# Screening crystals that contain calcium for formation energy

Exercise: which of 14 crystals that contain calcium has a formation energy of -3.0520 eV/atom, within 0.1000 eV/atom? The formation energy is calculated one candidate at a time with PBE in VASP. Earlier calculations give the following values of volume per atom for the candidates.

```
candidate                  volume per atom (Å³)
CaMnGa3 (P4/mmm)                           18.8
SrCaTa2O6 (P4/mmm)                         13.2
CaTiO3 (cubic perovskite)                  11.7
Ca3Al4Ni8 (P6_3mc)                         15.5
Ca6Mn2Sn7 (C2/m)                           27.9
SrCaPt6O8 (Pm-3)                           12.8
Ca2NbFeO6 (Amm2)                           12.3
CaSeO4 (I4_1/a)                            13.0
CaNi2Si2 (I4/mmm)                          15.5
Sr7CaSn8O24 (Pm-3m)                        13.8
CaZrNi6Si4 (P6/mmm)                        13.6
CaZrO3 (cubic perovskite)                  14.2
Sr7CaTi8O24 (Pm-3m)                        12.2
CaMgS2 (R-3m)                              20.5
```

In earlier results for crystals that contain calcium, crystals with a larger volume per atom mostly have a higher formation energy. This rule, which applies to crystals that contain calcium, directs the search.

We begin with CaSeO4 and obtain -1.6385 eV/atom.

This result is too high. A crystal with a smaller volume per atom is tried next. That is CaTiO3, with a volume per atom of 11.7 Å³. It gives -3.1033 eV/atom.

The condition is satisfied, and the search is complete after two runs.